I searched for the biaxial strain in the (100) plane at which the density of Pt2Si (I4/mmm) comes to 15.05 g/cm³, with a tolerance of 0.02 g/cm³, running PBEsol in GPAW. For this I'm restricted to runs at 0, +1.2, +2.4 and +3.6 %.

I started at +2.4 % and got 14.81 g/cm³. The result so far is too low, and stretching a crystal usually lowers its density. That points to 0 %, and the run there gave 15.06 g/cm³. This is close enough to 15.05 g/cm³, so no further runs were needed.